Finding the biaxial strain in the (100) plane that gives BaSrHf2O6 (P4/mmm) a chosen density

The aim is to find the biaxial strain in the (100) plane at which BaSrHf2O6 (P4/mmm) has a density of 7.66 g/cm³, within 0.02 g/cm³. The runs were made with PET-OMat-S in UPET. The choice is limited to -2, -1, 0, +1 and +2 %, since these are the only settings at which runs can be made.

At -1 %, the first run yields 7.88 g/cm³. Here the value is too high, and stretching a crystal usually lowers its density. This points to 0 % as the next setting, which yields 7.77 g/cm³. Drawing a straight line through the two latest points puts the target at roughly +1.0 %. At +1 %, the nearest available setting, the result is 7.65 g/cm³. The target, 7.66 g/cm³, is reached within the tolerance, so the search ends.